Surface energy of ZrCoBC (P4/nmm) as a function of thickness of a film with (100) faces

We search for the thickness of a film with (100) faces that brings the surface energy of ZrCoBC (P4/nmm) to 2.37 J/m² ± 0.01 J/m², using SevenNet-0 in SevenNet 0.13.0. Runs are restricted to 5, 6.7, 8.4 and 10.1 Å, with no intermediate settings possible.

The search begins at 6.7 Å, with a result of 2.29 J/m². With the value too low and only one point so far, the next calculation is placed at 8.4 Å, which yields 2.25 J/m². The change was in the wrong direction. A run at 5 Å, on the opposite side, yields 2.37 J/m². This is within the tolerance, so the search ends after three runs.

For reference, the full sequence of runs is tabulated below.

| thickness (Å) | surface energy (J/m²) |
|---|---|
| 6.7 | 2.29 |
| 8.4 | 2.25 |
| 5 | 2.37 |